Which of 14 crystals that contain germanium has a band gap of 2.641 eV, within 0.200 eV? I calculate the band gap with HSE06@PBE in GPAW, one candidate at a time. The geometries were fixed in advance by a relaxation with PBE, and these calculations used them as they were. The following list shows the mean atomic mass of all candidates, which is available before the search begins.

```
candidate         mean atomic mass (u)
GeSnSb4S8 (P1)                   66.78
Si4Ge3CO16 (C2)                  24.93
GeSnSb4S8 (Cm)                   66.78
Ge2SnN4 (I-42d)                  45.71
HfSi2GeO8 (Pmmm)                 36.27
SiGe3O8 (P2/m)                   31.16
CsGeI2Cl (Pmmm)                  98.96
KAlGeO4 (P6_3)                   28.96
ZrHfSiGeO8 (Pm)                  41.54
HfGeO4 (P2_1/m)                  52.52
Hg4GeSnSe8 (C2)                 116.10
Si14GeSn (P-4m2)                 36.53
Si2Ge (I-4m2)                    42.93
Ge4Se5S3 (C2)                    65.13
```

For crystals that contain germanium, earlier results suggest that the band gap is mostly smaller where the mean atomic mass is higher. I let this guide the search.

The first candidate is HfGeO4. Its band gap comes out as 5.152 eV. The result lies above the target. Next I take CsGeI2Cl, with a higher mean atomic mass of 98.96 u, and obtain 2.577 eV. That matches the target of 2.641 eV, and I stop after two runs.